# Tuning the longitudinal speed of sound of YAs (rock salt) by share of As replaced by P

At which share of As replaced by P does the longitudinal speed of sound of YAs (rock salt) come to 5.48 km/s, within 0.05 km/s? We answer this with PET-OMAD-S calculations in UPET. Runs are available at 0, 25, 50, 75 and 100 % and at no other setting.

A first calculation at 100 % gives 6.13 km/s. With the first run at an end setting already too high, the search continues in the one direction left open. It tries 50 % and obtains 5.30 km/s. The runs at 50 % and 100 % enclose the target. We choose 75 % in between and obtain 5.46 km/s. That meets the target of 5.48 km/s within the tolerance, and the search stops after three runs.

The next table gives each run from the description above in its original order.

| share replaced (%) | longitudinal speed of sound (km/s) |
|---|---|
| 100 | 6.13 |
| 50 | 5.30 |
| 75 | 5.46 |